We search for the strain along [0001] under uniaxial stress at which the density of GeC (P6_3mc) reaches 6.02 g/cm³ within 0.01 g/cm³, computing each run with r2SCAN+D3(BJ)-ATM in the unnamed code. Runs are possible only at -4.5, -3, -1.5 and 0 %, and the search therefore stays within this set.

The first run, at 0 %, gives 5.94 g/cm³. So far the value is too low. We know that stretching a crystal usually lowers its density. The next run therefore uses −3 % and returns 6.09 g/cm³. A straight line through the last two runs reaches the target at about −1.6 %. The nearest available setting is −1.5 %, and it gives 6.02 g/cm³. The result meets the target of 6.02 g/cm³ within the tolerance, so the search stops here.